This section determines the strain along [110] under uniaxial stress required for CaC2 (I4/mmm) to reach a band gap of 2.915 eV within 0.020 eV. All runs were performed in GPAW at the GLLB-SC level. The crystal structures used here had previously been relaxed with r2SCAN. No settings other than -3, -1.5, 0, +1.5 and +3 % are accessible in the calculations.

The search was started at 0 %, where a value of 3.137 eV was obtained.

As the result lies above the target and the trend is not yet known, a second point was calculated at -1.5 %, with the result 3.023 eV.

A straight line through the last two runs reaches the target at about -2.9 %. The nearest available setting, -3 %, gave 2.911 eV.

With this result inside the tolerance, the search was concluded after three runs.